At which biaxial strain in the (0001) plane does the in-plane stress of B2SbAs3 (P-6m2) come to -2.11 GPa, within 0.40 GPa? This is answered with PBE+D3(BJ) in VASP 6.6.1. The calculations cover only the settings -2, -1, +1 and +2 %.

The search starts at +2 %. This gives 5.21 GPa. So far the value is too high. It is known that more stretching needs more tensile stress. The search therefore moves to -1 %, which gives -1.99 GPa. The result is close enough to the target. The search took two runs.